Biaxial strain in the (001) plane as a control on the minimum direct gap of ZrHfO4 (I4_1/a)

Using HSE06@PBE in GPAW, we look for the biaxial strain in the (001) plane that brings the minimum direct gap of ZrHfO4 (I4_1/a) to 6.10 eV, allowing a tolerance of 0.04 eV. Structural relaxation had been carried out beforehand with PBEsol, and these structures were used without change. It should be kept in mind that the calculations were restricted to 0, +1.5, +3 and +4.5 %.

Starting at 0 %, the result is 6.28 eV.

Starting from an end setting, the search obtained a value above the target, so only settings on the opposite side remain under consideration. Of these, +3 % is taken next and gives 5.74 eV.

A straight line through the last two runs reaches the target at about +1.0 %. The nearest available setting is +1.5 %, which gives 6.08 eV.

This meets the target: at +1.5 %, the value is 6.08 eV, close enough to 6.10 eV. The search took three runs.